The search covers 10 crystals of space group Pm-3n, looking for a mean nearest-neighbour distance of 2.66 Å with a tolerance of 0.01 Å. Each candidate is calculated separately with SCAN in VASP 6.6.1. Known values of mean atomic mass for the candidates are as follows.

| candidate | mean atomic mass (u) |
|---|---|
| Zr3Au | 117.66 |
| Nb3Al | 76.43 |
| Mo3Ge | 90.12 |
| Mo3Si | 78.98 |
| Ta3Sb | 166.15 |
| Ta3Au | 184.95 |
| Zr3Hg | 118.57 |
| Nb3In | 98.38 |
| Cr3Si | 46.02 |
| Ti3Au | 85.14 |

Within crystals of space group Pm-3n, those with a higher mean atomic mass have mostly shown a larger mean nearest-neighbour distance in earlier results, and the selection follows this rule.

1. The first candidate is Zr3Hg, with a mean nearest-neighbour distance of 2.86 Å.
2. With the result above the target, the search moves to a lower mean atomic mass and takes Nb3Al (76.43 u), which gives 2.66 Å.

This is the crystal that matches 2.66 Å, found after two runs.